We want to know at which biaxial strain in the (0001) plane the mean nearest-neighbour distance of Zr2W2C3 (R3m) comes to 2.184 Å, allowing a deviation of 0.001 Å. Calculations with PBEsol in the unnamed code give the answer. The set of allowed settings is limited to -0.5, 0, +0.5 and +1 %.

We start at 0 %. This gives 2.181 Å.

We know that stretching a crystal usually moves its atoms apart. With the current value too low, this points to +1 % as the next setting, which gives 2.187 Å.

A linear estimate from the last two runs puts the target near +0.50 %. The nearest setting we can use is +0.5 %. It gives 2.184 Å.

Since this is close enough to 2.184 Å, the search is complete.